Target: a volume per atom of 11.52 Å³ for LuGa2InO6 (P-3m1), to within 0.02 Å³. Variable: biaxial strain in the (0001) plane. Calculations: PBEsol, VASP. Calculations are available only at -3, -2, -1 and 0 %.

The first run, at 0 %, gives 11.64 Å³. It is known that stretching a crystal usually gives it more volume. As the value so far is too high, the search continued with -2 %. The result was 11.42 Å³.

A straight line through the last two runs reaches the target at about -1.1 %. The nearest available setting is -1 %, which gives 11.53 Å³. This meets the target: at -1 %, the value is 11.53 Å³. The search took three runs.